Which biaxial strain in the (001) plane brings the volume per atom of Ba2HfTiO6 (P4/mmm) to 13.42 Å³, within 0.03 Å³? Calculations with PBEsol, carried out in VASP 6.6.1, settle this. The settings open to calculation are -0.75, 0, +0.75 and +1.5 %.

A first calculation at 0 % gives 13.48 Å³. The value so far is too high. It is known that stretching a crystal usually gives it more volume. The next setting is therefore -0.75 %, on the side this points to. It gives 13.34 Å³. The results for -0.75 % and 0 % enclose the target of 13.42 Å³. These two settings are adjacent among those available. Neither is close enough to the target. The better of the pair is 0 %, at 13.48 Å³. A straight line through both results crosses the target at roughly -0.32 %.